Finding a wanted shear modulus among crystals of space group I-4m2

I sought, among 11 crystals of space group I-4m2, a crystal with a shear modulus of 110.6 GPa within 1.0 GPa. The shear modulus was computed with PBEsol in SIESTA, one candidate at a time.

The following table summarises the mean nearest-neighbour distance of each candidate, taken from calculations carried out earlier.

```
candidate   mean nearest-neighbour distance (Å)
SrZnAu5                                   2.793
AlIn2P3                                   2.474
ScTaSi2O8                                 1.706
Al3As2P                                   2.429
Al2GaSb3                                  2.673
In3AsP2                                   2.582
Zn2Cd3TeS4                                2.463
AlGa2Sb3                                  2.667
AlIn2Sb3                                  2.757
AlGa2As3                                  2.466
AlGa2P3                                   2.370
```

My choice is guided by earlier results for crystals of space group I-4m2, in which those with a larger mean nearest-neighbour distance mostly show a lower shear modulus.

I began with SrZnAu5, for which the shear modulus comes out as 30.2 GPa.

This is too low, so I turned to a crystal with a smaller mean nearest-neighbour distance: ScTaSi2O8, whose mean nearest-neighbour distance is 1.706 Å. It gives 110.5 GPa.

This is the crystal I was looking for, so the search ends here, after two runs.